At what strain along [100] under uniaxial stress does the uniaxial stress of ReMoO6 (P4/mmm) come to 11.653 GPa within 1.000 GPa? I determined this with r2SCAN calculations in the unnamed code. The available runs cover -2, -1, +1 and +2 % and nothing in between.

Starting at −1 %, I obtain −6.618 GPa. With the value too low, I used what is known from physics: more stretching needs more tensile stress. That pointed me to +1 %, and the run gave 5.963 GPa. A straight line through the last two runs reaches the target at about +1.9 %. The nearest setting available is +2 %, which gives 11.356 GPa. That is within the tolerance, so I ended the search here after three runs.

Each run discussed in this entry appears in the following table, in the order it was made.

<table>
<tr><th>strain (%)</th><th>uniaxial stress (GPa)</th></tr>
<tr><td>−1</td><td>−6.618</td></tr>
<tr><td>1</td><td>5.963</td></tr>
<tr><td>2</td><td>11.356</td></tr>
</table>